At which biaxial strain in the (001) plane does the density of Hf2Ni3Si4 (Cmce) reach 9.055 g/cm³, within 0.020 g/cm³? PBEsol calculations in VASP 6.6.1 are used to find out. The accessible settings are limited to 0, +1, +2 and +3 %.

Starting from +3 % gives 8.707 g/cm³. The search moves to +2 %, because the value is too low and stretching a crystal usually lowers its density. The result there is 8.821 g/cm³.

A straight line through the two latest results crosses the target at roughly -0.1 %. With 0 % as the nearest available setting, the run gives 9.052 g/cm³. This is within the tolerance, so the search ends after three runs.

All runs described above are listed below in the order they were made.

```
strain (%)  density (g/cm³)
3                     8.707
2                     8.821
0                     9.052
```